## Locating a crystal of specified mean nearest-neighbour distance among crystals that contain nitrogen

This entry seeks a crystal with a mean nearest-neighbour distance of 2.152 Å, within 0.020 Å, among 11 crystals that contain nitrogen. Each candidate is calculated in turn with RPBE, using SIESTA 5.4.2. Each candidate's mean atomic mass, known beforehand, is given in the table below.

```json
[
  {"candidate": "Si3N4", "structure": "Fd-3m", "mean atomic mass (u)": 20.04},
  {"candidate": "ZrN", "structure": "rock salt", "mean atomic mass (u)": 52.62},
  {"candidate": "ZrHfTi3N5", "structure": "Imm2", "mean atomic mass (u)": 48.34},
  {"candidate": "Ti2Ta2VN5", "structure": "I4mm", "mean atomic mass (u)": 57.86},
  {"candidate": "B2PN", "structure": "P-4m2", "mean atomic mass (u)": 16.65},
  {"candidate": "Ga3AlN4", "structure": "P3m1", "mean atomic mass (u)": 36.52},
  {"candidate": "Al2PN", "structure": "P-4m2", "mean atomic mass (u)": 24.74},
  {"candidate": "VN", "structure": "NiAs type", "mean atomic mass (u)": 32.47},
  {"candidate": "ZrMoN2", "structure": "P-3m1", "mean atomic mass (u)": 53.80},
  {"candidate": "AlWN2", "structure": "Pmm2", "mean atomic mass (u)": 59.71},
  {"candidate": "HfTiWN3", "structure": "P3m1", "mean atomic mass (u)": 75.37}
]
```

The choice is guided by earlier results for crystals that contain nitrogen, in which a higher mean atomic mass is mostly accompanied by a larger mean nearest-neighbour distance.

The search begins with Ti2Ta2VN5, which gives 2.117 Å. The value lies below the target, so AlWN2, whose mean atomic mass of 59.71 u is higher, is calculated next, giving 2.144 Å. This crystal meets the target within the tolerance and is the one sought, found after two runs.